Search among crystals that contain vanadium for a target elastic constant C33

Among 13 crystals that contain vanadium, an elastic constant C33 of 239 GPa (tolerance 20 GPa) is sought. Each candidate is calculated in turn with PET-OMat-S using UPET.

From earlier calculations, the formation energy values are as follows.

```
candidate  structure  formation energy (eV/atom)
V3Cu2         I4/mmm                        0.03
Ti2V2CN        I-4m2                       -0.80
Ti2V2SiGe       P4mm                       -0.62
VCrP2          P-3m1                       -0.68
VNi2RuSi8     P4/mmm                       -0.24
KVS2             R3m                       -1.01
VCr2N3         P-3m1                       -0.64
Ti2Ta2VN5      P-6m2                       -1.32
V3As2Se3       P-62m                       -0.23
Hf2TiVN4      I4/mmm                       -1.58
ZrV2H4        I4_1/a                       -0.34
VGaCu2Se4        I-4                       -0.40
Zr2VN3         P-3m1                       -1.50
```

The choice follows a trend seen in earlier results for crystals that contain vanadium: where the formation energy is higher, the elastic constant C33 is mostly lower.

Starting with VCr2N3 gives an elastic constant C33 of 356 GPa.

The result exceeds the target. Next is a crystal with a higher formation energy, ZrV2H4 (-0.34 eV/atom), which gives 243 GPa.

It matches the target of 239 GPa. Search complete after two runs.